The task is to find a crystal with a substitution energy of 0.358 eV, within 0.080 eV, among 12 cadmium-doped crystals. The substitution energy of each candidate is computed separately with PET-MAD-S 1.6 in UPET. Values of change in volume per atom for the candidates, known from earlier calculations, are given in the table.

| candidate | crystal structure | defect | change in volume (%) |
|---|---|---|---|
| Ga3AsP2 | Cmc2_1 | Cd-doped, cell of 24 atoms | 1.9 |
| Ag5HgSn2 | Pm | Cd-doped, cell of 32 atoms | -0.9 |
| PbTe | rock salt | Cd-doped, cell of 32 atoms | -1.3 |
| Ca2Mg3In | R-3m | Cd-doped, cell of 24 atoms | -1.1 |
| Sc2GaN3 | Cmc2_1 | Cd-doped, cell of 36 atoms | 1.0 |
| AlGaAsP | Pmm2 | Cd-doped, cell of 32 atoms | 1.3 |
| In2Pt | antifluorite | Cd-doped, cell of 24 atoms | 0.0 |
| Ga2In2AsP3 | R3m | Cd-doped, cell of 32 atoms | -0.2 |
| AlGa3PN3 | P3m1 | Cd-doped, cell of 32 atoms | 2.2 |
| Al2InAsP2 | Imm2 | Cd-doped, cell of 30 atoms | -0.2 |
| Ti3AlC | Pm-3m | Cd-doped, cell of 35 atoms | 0.4 |
| In2Au | antifluorite | Cd-doped, cell of 24 atoms | -0.3 |

The choice is guided by a trend seen in earlier results for cadmium-doped crystals: a larger change in volume per atom mostly comes with a higher substitution energy.

The first candidate is Cd-doped Ti3AlC. Its substitution energy comes out as 0.709 eV. The result exceeds the target. We therefore choose Cd-doped In2Pt, whose change in volume per atom is smaller (0.0 %), and obtain 0.405 eV. This crystal is the one sought, and the search ends.